Search over biaxial strain in the (001) plane for GaAlP2 (Pmn2_1). Goal: minimum direct gap = 1.70 eV within 0.01 eV. Runs: PBE, GPAW. Runs are available only at -3, -1.5, 0, +1.5 and +3 %.

Run 1, at 0 %: 1.67 eV.

Low by more than the tolerance. Second point at +1.5 %: 1.52 eV.

Further from the target after the last step. Other side, at −3 %, gives 1.73 eV.

Bracketed by −3 % and 0 %. Run at −1.5 %, in between: 1.70 eV.

That meets the tolerance. No further runs needed.